### The density of crystals that contain nickel compared with a target value

Using PBE in VASP, we calculate the density of 15 crystals that contain nickel one by one until one reaches 9.5 g/cm³, within 0.3 g/cm³.

The table below lists each candidate with its mean atomic mass, which is known in advance.

```
candidate            mean atomic mass (u)
Ni2PBr (P-4m2)                      57.07
NiPdGe (P4/nmm)                     79.25
V4Co3Ni5Sn4 (P-43m)                 71.80
Ni2PdPt (Pmmm)                     104.72
Fe2CoNi8Pd (P4/mmm)                 62.22
RbFeNiAs2 (I-4m2)                   69.97
CoNiSi4 (C2/m)                      38.33
In4NiCu (I422)                      96.92
Ni3CuAu2Sn6 (P-3m1)                112.15
AlNi2Ge (Heusler)                   54.25
Mn2Al4GaNi (Pmmm)                   43.28
Al4Ni2PtRu (R-3m)                   65.18
Ni3Pt2 (I4/mmm)                    113.25
ZnAl2Ni (P2_1/m)                    44.51
BaNi2As2 (C2/m)                     80.91
```

To choose among the candidates, we use what earlier results for crystals that contain nickel show: a higher mean atomic mass mostly comes with a higher density.

1. The search starts with Ni3Pt2, which gives 14.5 g/cm³.
2. That is too high, so the next candidate has a lower mean atomic mass: RbFeNiAs2, with 69.97 u. It gives 5.5 g/cm³.
3. A linear estimate through the last two results gives a mean atomic mass of about 89.21 u. Next is In4NiCu, with 96.92 u, the closest among the remaining candidates. The result is 8.2 g/cm³.
4. A linear estimate from the last two results places the target near a mean atomic mass of 109.90 u. The closest remaining candidate is Ni3CuAu2Sn6, at 112.15 u. It gives 9.5 g/cm³.

The search ends with this crystal, after four runs.